Search for the biaxial strain in the (001) plane that gives ZnGeN2 (Pna2_1) the wanted minimum direct gap

Calculations with HSE06@PBE (GPAW 26.7.0) were used to establish which biaxial strain in the (001) plane brings the minimum direct gap of ZnGeN2 (Pna2_1) to 3.032 eV, with a tolerance of 0.010 eV. For every crystal, the structure entering these calculations had first been relaxed with PBE. At -2, -1, 0, +1 and +2 %, and at no other setting, runs could be performed.

The first run, at 0 %, gives 2.995 eV. Because the value is too low and one point alone gives no direction, the next run is placed at +1 %. It yields 2.925 eV.

Because the previous change moved the result away from the target, the setting is taken to the opposite side, -1 %, giving 3.053 eV. Although 3.032 eV falls between the results for the neighbouring settings -1 % and 0 %, neither comes within the tolerance. Of the two, -1 % is closer, giving 3.053 eV. Interpolating linearly between them places the target at about -0.6 %.

Below, the complete set of runs described in this section is given in the sequence in which they were made.

| strain (%) | minimum direct gap (eV) |
|---|---|
| 0 | 2.995 |
| 1 | 2.925 |
| -1 | 3.053 |